### Tuning the lattice parameter c of LaLuAl2O6 (P-3m1) by pressure

The aim was to find the pressure at which the lattice parameter c of LaLuAl2O6 (P-3m1) reached 11.3214 Å, within 0.0060 Å. This was done with PBEsol calculations in GPAW 26.7.0. Runs were possible at 0, 3, 6, 9 and 12 GPa and at no intermediate or further settings.

Starting at 0 GPa, the first result was 11.4106 Å. At this stage the result was too high. It is known that pressure usually shortens the lattice parameters, so the search moved to 3 GPa. There the value was 11.3807 Å.

A straight line through the last two runs reached the target at about 8.9 GPa. The nearest available setting was 9 GPa, which gave 11.3256 Å. This was within the tolerance, and the search ended there.